This entry searches for the strain along [100] under uniaxial stress at which CoNi2PdGe4 (Pm) has a uniaxial stress of -1.252 GPa, within 0.100 GPa. All runs use PET-OMat-S in UPET 0.3.1. Runs are available only at -1.5, -0.75, +0.75 and +1.5 %.

First run: +0.75 %, giving 0.751 GPa. Current value: too high. It is known that more stretching needs more tensile stress. That points to -0.75 %, which gives -0.629 GPa. A straight line through the two latest runs meets the target at about -1.43 %. At -1.5 %, the nearest setting, the run gives -1.244 GPa. This is within the tolerance. The search ends.

The table below gives every run described above, in order.

| strain (%) | uniaxial stress (GPa) |
|---|---|
| 0.75 | 0.751 |
| -0.75 | -0.629 |
| -1.5 | -1.244 |